The objective is to find, among 10 crystals that contain gallium, a crystal whose mean nearest-neighbour distance is 2.6827 Å within 0.0200 Å. Each candidate is calculated separately with PBE+D3(BJ) in VASP 6.6.1. Each candidate is listed below together with its known mean atomic mass.

| candidate | mean atomic mass (u) |
|---|---|
| GaInSe2 (R3m) | 85.62 |
| Ga3Au (P6_3/mmc) | 101.53 |
| Ga6In6TeSe9S2 (P31m) | 83.74 |
| GaSbAs2 (P3m1) | 85.33 |
| GaIn3Se3S (P3m1) | 85.39 |
| GaAuSeS (Pmm2) | 94.43 |
| GaCuI3Br (Cm) | 98.98 |
| Al3Ga2InSe4S2 (Cm) | 59.60 |
| GaSbTe2Se (R3m) | 105.13 |
| GaInO2 (P3m1) | 54.14 |

For crystals that contain gallium, earlier results indicate that the mean nearest-neighbour distance is mostly larger where the mean atomic mass is higher. This trend is used to select the next candidate.

Starting with Al3Ga2InSe4S2, the calculation yields a mean nearest-neighbour distance of 2.4148 Å. Since the result falls short of the target, the next candidate should have a higher mean atomic mass. This is Ga6In6TeSe9S2 (83.74 u), which gives 2.5542 Å. To raise the result, the next crystal has a higher mean atomic mass: GaAuSeS, at 94.43 u. Its calculation gives 2.5478 Å. Against the expected tendency, GaAuSeS gives a result further from the target. The mean atomic mass evidently does not determine the outcome on its own, and the search proceeds. Since the result falls short of the target, the next candidate should have a higher mean atomic mass. This is GaSbTe2Se (105.13 u), which gives 2.8452 Å. Drawing a straight line through the two most recent results gives a mean atomic mass of roughly 99.28 u. Among those left, GaCuI3Br (98.98 u) is nearest and yields 2.6695 Å. This is the crystal that was sought, and the search ends.